The aim of this search is the biaxial strain in the (010) plane that brings the volume per atom of GePbPBr (Pmn2_1) to 25.285 Å³ within 0.060 Å³. All runs use rev-vdW-DF2 in Quantum ESPRESSO 7.5. For this question I am limited to the settings -2, -1, 0, +1 and +2 %, and I cannot place runs between them.

I started at 0 %, which gives 25.601 Å³.

The value so far was too high. Since stretching a crystal usually gives it more volume, I moved to −1 %, on the side this points to, and obtained 25.284 Å³.

This result lies within the tolerance, and I ended the search at this point.